Our task is to find, among 11 crystals of three elements, a crystal whose band gap is 3.596 eV, within 0.100 eV. We use HSE03 in VASP 6.6.1 and calculate one candidate after another. Before these calculations, the crystal structures had been relaxed with a different method, PBEsol. For every candidate, the mean atomic mass is known in advance:

```
candidate              mean atomic mass (u)
Sc5InN6 (P2/m)                         35.3
CaZnSe2 (P3m1)                         65.8
ZrTiO4 (I-4m2)                         33.8
TiPtGe (half-Heusler)                 105.2
CrCuTe2 (P-3m1)                        92.7
In3AsP2 (P3m1)                         80.2
GaAlN2 (P4/mmm)                        31.2
Li2MnO2 (P-3m1)                        20.2
Ga2InN3 (Immm)                         49.4
Sb2Te2Se (C2/m)                       115.5
Si2GeO6 (C2)                           25.0
```

For crystals of three elements, a higher mean atomic mass mostly goes with a smaller band gap, as earlier results show. That helps us decide which candidate to try.

Our first candidate, In3AsP2, gives 0.857 eV.

That is too low, so next we try a crystal with a lower mean atomic mass: GaAlN2, whose mean atomic mass is 31.2 u. It gives 2.264 eV.

To bring the value up, we go to a crystal with a lower mean atomic mass: Li2MnO2, at 20.2 u. This gives 3.637 eV.

This crystal matches the target of 3.596 eV, so we are done after three runs.